Using MACE with MACE-MPA-0, runs at several values of the biaxial strain in the (100) plane are made until the mean nearest-neighbour distance of CdSnO3 (C2/m) is within 0.0010 Å of 2.0665 Å. Runs are available only at the following settings: -2.4, -1.6, -0.8 and 0 %.

At -2.4 %, the starting point, the result is 2.0642 Å.
The value so far is too low. Since stretching a crystal usually moves its atoms apart, the next setting to try is -1.6 %, and it gives 2.0693 Å.
Between -2.4 % and -1.6 % there is no available setting, and neither of them comes within the tolerance of the target. The target, 2.0665 Å, still lies between their two results. The closer of the pair is -2.4 %, at 2.0642 Å, and a straight-line estimate places the target at about -2.04 %.